**Which biaxial strain in the (001) plane gives ZrTiO4 (I-4m2) the wanted minimum direct gap**

The goal is the biaxial strain in the (001) plane that brings the minimum direct gap of ZrTiO4 (I-4m2) to 4.448 eV, with a tolerance of 0.010 eV. The runs use G0W0@PBEsol in VASP. A relaxation with LDA precedes these calculations and supplies the crystal structures. The available runs cover -1, 0, +1 and +2 % and no other settings.

A first run at 0 % returns 4.355 eV. Too low, and with only one run the right direction is unclear, so we probe +2 %, which returns 4.165 eV. A straight line through the last two runs reaches the target at about −1.0 %. The nearest available setting is −1 %, which gives 4.449 eV. With the result inside the tolerance around the target of 4.448 eV, the search finishes after three runs.